**Band gap of MoS2 (P6_3/mmc) as a function of number of layers**

At which number of layers does the band gap of MoS2 (P6_3/mmc) come to 0.89 eV, within a tolerance of 0.05 eV? This is established through calculations with PBE using Quantum ESPRESSO 7.5. Structural relaxation preceded these calculations and was performed with PBE+D3(BJ). The set of permitted settings comprises 1, 2, 3 and 5 layers and nothing beyond these.

The starting point is 1 layer, which gives 1.79 eV. A result above the target at the outermost setting leaves only one direction open for the search. The calculation proceeds to 3 layers, which gives 1.00 eV.

Although the previous step moved toward the target, it fell short. The search continues further at 5 layers, which yields 0.87 eV. This value lies within the tolerance, and the search concludes.